**Tuning the bulk modulus of ZnCdO2 (P3m1) through the share of Cd replaced by Mg**

This section searches for the share of Cd replaced by Mg at which ZnCdO2 (P3m1) has a bulk modulus of 125.99 GPa, within 0.90 GPa. The runs use PBEsol in the unnamed code. At present, the runs are limited to 0, 33.3, 66.7 and 100 %.

The search opens with a run at 100 %, which gives 130.81 GPa. With the first run at an extreme setting and a result above the target, there is no room to go further out. The search continues with 66.7 % and obtains 127.60 GPa. The last step went the right way but not far enough, so the next run goes further, to 33.3 %. It gives 123.15 GPa. No setting meets the tolerance. The target of 125.99 GPa lies between the results for 33.3 % and 66.7 %, which are neighbouring settings, but neither is close enough. The closer one is 66.7 %, with 127.60 GPa. A straight line between the two results reaches the target at about 55 %.